For SiGe3 (P-4m2), we want the biaxial strain in the (100) plane at which its density equals 4.576 g/cm³ within 0.010 g/cm³. Runs with rVV10 in the unnamed plane-wave code settle this. The settings available for the runs were -3, -2, -1 and 0 %, and no others.

Our first run is at 0 %, and it comes out at 4.395 g/cm³. The value so far is too low. Since stretching a crystal usually lowers its density, the next setting should lie on the side that corrects this, so we try −1 %, which gives 4.465 g/cm³. A linear estimate from the last two runs puts the target near −2.6 %, so we run at −3 %, the closest setting available, and get 4.601 g/cm³. Since the results at −3 % and −1 % bracket the target, the next run is at −2 %, in between. The result is 4.534 g/cm³. The results for −3 % and −2 %, two neighbouring settings, bracket the target of 4.576 g/cm³, but each lies outside the tolerance. The nearest is the one for −3 %, which gives 4.601 g/cm³. A straight line between the two results crosses the target at about −2.6 %.